At which biaxial strain in the (010) plane does the density of BaPI (Cc) reach 4.37 g/cm³, within 0.01 g/cm³? We answer this with PW91 calculations in SIESTA. Settings available for runs: 0, +0.8, +1.6 and +2.4 %. Intermediate values are not covered.

Starting at 0 %, the result is 4.43 g/cm³.

Stretching a crystal usually lowers its density. With the value so far too high, the search continues at +1.6 %, which yields 4.37 g/cm³. The result lies within the tolerance, and the search ends after two runs.